The aim is to find the pressure for which MgTe (P4_2/mnm) has a lattice parameter a of 7.59 Å, to within 0.01 Å. Calculations with SCAN+rVV10, carried out in VASP, serve this purpose. Results can be obtained at 0, 0.5, 1 and 1.5 GPa, and at no other settings.

The starting point is 0 GPa, which gives 7.74 Å. The result so far is too high. The relation that pressure usually shortens the lattice parameters determines the side on which the search continues, and the calculation at 1 GPa yields 7.64 Å. According to a linear estimate from the last two runs, the target lies at about 1.50 GPa. The calculation is carried out at 1.5 GPa, the nearest available setting, and produces 7.60 Å. This agrees with the target within the tolerance, so no further calculation is required.